Fe2Co2Ni3Pt (Pmm2): setting the mean nearest-neighbour distance by varying the strain along [100] under uniaxial stress

For Fe2Co2Ni3Pt (Pmm2), the strain along [100] under uniaxial stress is sought at which the mean nearest-neighbour distance comes to 2.503 Å (within 0.001 Å). Calculations with PBE in Quantum ESPRESSO 7.5 were used for this. Runs can only be performed at the following settings: -2.4, -1.6, -0.8 and 0 %.

Starting at 0 %, the result is 2.513 Å.

The value so far is too high. Since stretching a crystal usually moves its atoms apart, the next run uses -1.6 %, which gives 2.503 Å. The target of 2.503 Å is thus met within tolerance, and the search stops here.